# Finding a formation energy match among crystals of space group P4/mmm

This search looks for a crystal among 9 crystals of space group P4/mmm whose formation energy comes to -1.090 eV/atom, to within 0.090 eV/atom. Each is calculated in turn with PBEsol in GPAW.

Mean atomic mass, already available, per candidate:

```
candidate   mean atomic mass (u)
KBr2Cl                     58.59
Al4NiPtRu2                 70.48
Mg2TiSnO6                  31.12
Ga2PdPt                   110.24
ZrWSe4                     98.49
RbKZn2F6                   36.93
BaGeSO2                    54.80
InAg2Sb                   113.08
AlTlBi2                   162.33
```

Earlier results on crystals of space group P4/mmm show a trend: where mean atomic mass is higher, formation energy is mostly higher. Candidates are chosen with this in mind. Al4NiPtRu2 is run first and gives -0.778 eV/atom. The result is above target, so BaGeSO2, with a lower mean atomic mass of 54.80 u, is next. It gives -1.500 eV/atom. Line through the last two results: mean atomic mass ≈ 63.70 u. Nearest candidate left is KBr2Cl at 58.59 u. It gives -1.094 eV/atom. Target met. This crystal ends the search after three runs.